### Minimum direct gap across crystals of space group R3m that contain nitrogen

This entry looks for a minimum direct gap of 1.470 eV, to within 0.100 eV, among 10 crystals of space group R3m that contain nitrogen, calculating one candidate at a time with PBE in CP2K 2026.2. Relaxation of the structures was done separately, with PBEsol, ahead of these runs. Below, each candidate with its mean atomic mass, which is known beforehand.

```
candidate  mean atomic mass (u)
GaInN2                       53
Ga4In3N7                     52
B2PN                         17
ScAlGa2N4                    33
Y2ScInN4                     49
AlGa4N5                      38
GaB4P2N3                     22
Al6GaN7                      24
Al2B3N5                      16
Sc2AlInN4                    36
```

Earlier results for crystals of space group R3m that contain nitrogen show that those with a higher mean atomic mass mostly have a smaller minimum direct gap. This guides the choice among the candidates. For AlGa4N5, the first candidate, the calculated minimum direct gap is 2.037 eV. The result lies above the target, so the search moves to a higher mean atomic mass. Ga4In3N7, at 52 u, gives 0.166 eV. Too low. Next is Y2ScInN4, which has a lower mean atomic mass (49 u), giving 1.482 eV. That matches the target within tolerance, and the search ends with this crystal.